The task is to find, among 11 crystals of space group P4mm that contain platinum, one with a transverse speed of sound of 2.74 km/s (within 0.05 km/s). Candidates are calculated one by one using MACE-MPA-0 in MACE. Here is the mean nearest-neighbour distance of each candidate, from earlier calculations.

| candidate | mean nearest-neighbour distance (Å) |
|---|---|
| Ni2PdPt | 2.551 |
| CoCuPtMo9 | 2.715 |
| CuPtRuMo9 | 2.754 |
| FeNi2Pt | 2.546 |
| Al2CoPt3 | 2.554 |
| Al5Co2PtRu2 | 2.540 |
| MnNi9PtRu | 2.533 |
| Mn2FeNi4Pt | 2.525 |
| Hf2ZnPt | 2.798 |
| TiPdPt2 | 2.730 |
| NiPtRu2 | 2.633 |

In earlier results for crystals of space group P4mm that contain platinum, the transverse speed of sound was mostly lower where the mean nearest-neighbour distance was larger. This helps decide which candidate to try.

For MnNi9PtRu, the first candidate, the calculation gives 3.03 km/s. That is above the target. A crystal with a larger mean nearest-neighbour distance should help, so Al2CoPt3 (2.554 Å) is next, giving 1.90 km/s. By a linear estimate, the target needs a mean nearest-neighbour distance of about 2.538 Å. Among the remaining crystals, Al5Co2PtRu2 is closest at 2.540 Å. Its result is 3.47 km/s. Since the result is too high, we turn to Ni2PdPt, which has a larger mean nearest-neighbour distance (2.551 Å). It gives 2.45 km/s. The last result sits below the target. Next comes FeNi2Pt, with its smaller mean nearest-neighbour distance of 2.546 Å, and it gives 2.76 km/s. This crystal meets the target, and we stop.